Search for ReWSe2S2 (P3m1): at what pressure is the mean nearest-neighbour distance equal to 2.4335 Å, within 0.0008 Å? Each run is a PBE+D3(BJ) calculation in VASP. Runs are available only at 0, 1.5, 3, 4.5 and 6 GPa.

At 0 GPa, the first run gives 2.4427 Å.

Current value: too high. It is known that pressure usually brings the atoms closer together. That points to 1.5 GPa, which gives 2.4382 Å.

By a straight line through the last two results, the target lies near 3.1 GPa. So the next run is at 3 GPa. It gives 2.4339 Å.

That is close enough to 2.4335 Å. Search done after three runs.

For reference, the table repeats all runs in the order they were carried out.

| pressure (GPa) | mean nearest-neighbour distance (Å) |
|---|---|
| 0 | 2.4427 |
| 1.5 | 2.4382 |
| 3 | 2.4339 |